At which biaxial strain in the (0001) plane does the density of GaAuTe2 (P3m1) reach 6.85 g/cm³, within 0.02 g/cm³? Calculations with PET-MAD-S 1.6 in UPET answer this. The possible settings are -2, -1, 0, +1 and +2 %, and no others.

Starting at 0 %, we obtain 7.02 g/cm³. Because stretching a crystal usually lowers its density, a result that is too high points to +2 %. That run gives 6.84 g/cm³. That is within tolerance, so no further run is needed. The search took two runs. By interpolation, the value 6.85 g/cm³ itself lies at about +1.89 %.